Target for AlGaSe5 (I-4): a lattice parameter c of 6.394 Å, within 0.003 Å. I change the pressure and calculate each setting with r2SCAN in the unnamed plane-wave code. My runs have to be done at one of 0, 0.5, 1, 1.5 and 2 GPa.

Run 1 at 0.5 GPa: 6.410 Å. The current value is too high, and pressure usually shortens the lattice parameters. That points me to 1 GPa, which came out at 6.395 Å. This is within tolerance, so the search ends after two runs.